The question is which of 13 films that contain silicon has an ionisation energy equal to 7.8 eV to within 0.1 eV. Candidates are calculated one after another with WC, using GPAW 26.7.0. The geometries are those obtained from an earlier relaxation with PBEsol. Table: band gap of each candidate, taken from earlier calculations.

| candidate | crystal structure | film | band gap (eV) |
|---|---|---|---|
| SiGe(110) | zinc blende | 7.9 Å, H-capped | 1.248 |
| SiSn(100) | Ama2 | 6.3 Å, H-capped | 1.363 |
| SiC2(11-20) | P-3m1 | 4.4 Å | 0.171 |
| SnGeSiC(11-20) | P3m1 | 7.4 Å | 0.261 |
| Si6SeO11(10-11) | – | 14 Å, Se at the surface | 1.264 |
| Si7C(010) | Cm | 3.6 Å | 0.695 |
| SrAl2Si2(11-20) | P-3m1 | 8.4 Å | 0.403 |
| Si2GeN4(010) | P2_1/m | 5.9 Å | 1.638 |
| Si5Sn(010) | Imm2 | 5.9 Å, H-capped | 1.138 |
| Si2Sn(100) | I4_1/amd | 4.1 Å, H-capped | 1.248 |
| SiO2(001) | P4_12_12 | 5.3 Å | 3.408 |
| SiGeN2O(100) | P2_1 | 9.6 Å | 2.956 |
| Si6SO11(10-11) | – | 14 Å, S at the surface | 1.135 |

In earlier results for films that contain silicon, crystals with a larger band gap mostly also had a higher ionisation energy, and this is used to direct the search.

The search begins with Si5Sn(010), which gives 4.3 eV. Since the value falls short of the target, the search moves to a larger band gap. SiO2(001), at 3.408 eV, gives 7.8 eV. With 7.8 eV, SiO2(001) fulfils the condition, and the search ends after two runs.